Shear modulus as a selection criterion for crystals that contain silver

The aim is to identify which of 11 crystals that contain silver has a shear modulus of 17 GPa, within 1 GPa. The shear modulus is calculated for one candidate at a time, using PET-OMat-S in UPET 0.3.1. The following table gives the formation energy of each candidate, taken from previous calculations.

```
candidate     structure  formation energy (eV/atom)
Li2AgSb            Cmcm                     −0.4177
Al2NiCu4Ag          R3m                     −0.1522
Ag2Au3Pd4Sn3      P-3m1                     −0.2590
In4NiAg          P4/mmm                     −0.0826
TiTaAg2            P2/m                      0.2226
TlAgTeS              P1                     −0.1302
Ta2Ag         CdI2 type                      0.3817
Co2Cu2Ag           R-3m                      0.1633
MgNi2AgGe2       Pmn2_1                     −0.2189
TiGa2Ag           I-4m2                     −0.1541
Hf2AgSb3          P-4m2                     −0.3075
```

Earlier results for crystals that contain silver show that those with a higher formation energy mostly have a higher shear modulus. This relation is used to guide the choice of candidates. The first calculation is carried out for Co2Cu2Ag and yields a shear modulus of 50 GPa. The value lies above the target. The search therefore moves to Li2AgSb, whose formation energy of −0.4177 eV/atom is lower, and obtains 16 GPa. This crystal is therefore the one sought, and the search ends after two runs.